This page records a search among 14 crystals of space group C2/c for a formation energy of −0.469 eV/atom (tolerance 0.080 eV/atom). Each candidate was calculated individually with MACE-MPA-0 as implemented in MACE 0.3.16. The mean nearest-neighbour distance of each candidate is known from earlier calculations and is listed in the table below.

```
candidate,mean nearest-neighbour distance (Å)
NaSbO2,2.081
TiSiGe,2.607
K2CO3,1.797
Ga2GeO5,1.841
K2GeO3,2.064
AlGa2N3,2.075
NiP2,2.198
Al2Ga,2.851
MgRuO3,1.964
GeSnO3,1.854
LiNbO3,1.951
Li4B2O5,1.599
K2SiO3,1.987
Ag2PbO2,2.159
```

Within crystals of space group C2/c, the mean nearest-neighbour distance and the formation energy have mostly risen together in earlier results, those with a larger mean nearest-neighbour distance having a higher formation energy. The next candidate is chosen accordingly.

A first calculation on NaSbO2 yields −1.655 eV/atom. The value lies below the target. TiSiGe, whose mean nearest-neighbour distance is larger at 2.607 Å, is therefore calculated next and gives −0.457 eV/atom. The result falls within the tolerance, so this crystal is the one that was looked for, and the search ends after two runs.